### How strain along [0001] under uniaxial stress controls the mean nearest-neighbour distance of Co2NiRhP2 (P-62m)

For Co2NiRhP2 (P-62m), the mean nearest-neighbour distance depends on strain along [0001] under uniaxial stress. Which value gives 2.2681 Å, within 0.0007 Å? PBE calculations in the unnamed plane-wave code decide. The choice of settings is fixed. Calculations can be done at -1, 0, +1 and +2 %, and at no other values.

We start at 0 %. The result is 2.2742 Å. Above target. To learn which way to move, a second run is made at -1 %. It gives 2.2778 Å.

By a straight line through the last two points, the target lies at about +1.7 %. The run at +2 %, the nearest setting, gives 2.2665 Å. Results at 0 % and +2 % bracket the target. We try +1 %, which lies between them, and get 2.2702 Å. The search ends without a match. Settings +1 % and +2 % are neighbours, and 2.2681 Å falls between their results. Both miss the tolerance. Of the two, +2 % comes closest at 2.2665 Å. Linear interpolation puts the target near +1.6 %.